We are looking among 14 crystals of space group I4/mmm for one with a transverse speed of sound of 3.63 km/s, give or take 0.10 km/s. Each candidate is calculated separately with PBEsol in the unnamed code. Listed below is the known mean atomic mass for each of the candidates.

\begin{tabular}{lr}
\hline
candidate & mean atomic mass (u) \\
\hline
Ti2Ta3 & 127.7 \\
TiAl3 & 32.2 \\
YIn4N5 & 61.8 \\
Al3Ru4Mo & 72.6 \\
Co2NiPt5 & 144.0 \\
Ti3Cu2 & 54.1 \\
Ba3Sc2O6 & 54.4 \\
MoSi2 & 50.7 \\
Al3Fe4 & 43.5 \\
Fe2Ni5Pd & 63.9 \\
Sc2AlC2 & 28.2 \\
AgAuSn & 141.2 \\
MnCo5Pt2 & 92.5 \\
TaAs2 & 110.3 \\
\hline
\end{tabular}

We can use what is known for crystals of space group I4/mmm. In earlier results, those with a higher mean atomic mass mostly had a lower transverse speed of sound, so that is how we pick.

The first calculation, for TaAs2, gives a transverse speed of sound of 2.86 km/s. Too low. We move to a lower mean atomic mass and take Al3Ru4Mo, with 72.6 u, which gives 3.65 km/s. The search stops with this crystal, since it is the one we were looking for.